Tuning the ionisation energy of InSb (zinc blende) by thickness of a film with (110) faces

For InSb (zinc blende), the thickness of a film with (110) faces is adjusted until the ionisation energy comes to 4.493 eV, within 0.007 eV. The ionisation energy is calculated with PBE in Quantum ESPRESSO. Runs are available only at 4.7, 9.4, 14.1 and 18.8 Å.

The search starts at 4.7 Å. The result is 4.789 eV. The starting setting was the most extreme one available. Its value exceeded the target. Settings on the far side do not exist, so the search moved the other way. With 14.1 Å, the value is 4.509 eV. The direction was right, and the step was too small. At 18.8 Å, further on, the result is 4.491 eV. The search finished after three runs. The last result is within the tolerance.